Which strain along [100] under uniaxial stress gives CaHfAl2O6 (Imm2) a density of 6.232 g/cm³, to within 0.007 g/cm³? PET-OMAD-S runs in UPET 0.3.1 settle this. Only the settings -1.2, 0, +1.2 and +2.4 % are available for runs.

Starting at +1.2 %, the result is 6.140 g/cm³. So far the value is too low, and stretching a crystal usually lowers its density. Hence the next run uses 0 %. Result: 6.184 g/cm³.

By a straight line through the last two points, the target lies at about -1.3 %. -1.2 % is nearest and gives 6.228 g/cm³. The result is close enough to 6.232 g/cm³, and the search is complete after three runs.